Calculations with ABINIT at the PBEsol level are used to find the pressure at which HfTiS2O2 (Cmmm) has a volume per atom of 14.4 Å³ ± 0.1 Å³. Calculations are available only at 0, 4, 8, 12 and 16 GPa.

Starting value: 14.1 Å³ at 12 GPa.
Value so far: too low. Physically, pressure lowers the volume per atom. The search therefore moves to 4 GPa, with the result 14.8 Å³.
A straight line through the last two runs reaches the target at about 8.6 GPa. The nearest available setting is 8 GPa, which gives 14.4 Å³.
That lies within the tolerance, so no further runs are made.

All runs, in chronological order:

```
pressure (GPa)  volume per atom (Å³)
12                              14.1
4                               14.8
8                               14.4
```